The aim is to find the share of Pd replaced by Pt that brings the lattice parameter c of Pd2SiGe (Cm) to 5.671 Å, to within 0.001 Å. Each run is a calculation with MACE-MPA-0 in MACE. Calculations are available only at 0, 25, 50, 87.5 and 100 %.

The search begins at 87.5 %, which gives 5.669 Å. That is too low. To find out which way the value moves, a second run is made at 100 %, and it gives 5.668 Å. A linear estimate from the two latest runs gives about 62 %. Running at 50 %, the closest available setting, yields 5.671 Å. The result is within the tolerance, and with that the search is complete after three runs.

Each of the runs described so far appears in the table below, in the order in which it was carried out.

| share replaced (%) | c (Å) |
|---|---|
| 87.5 | 5.669 |
| 100 | 5.668 |
| 50 | 5.671 |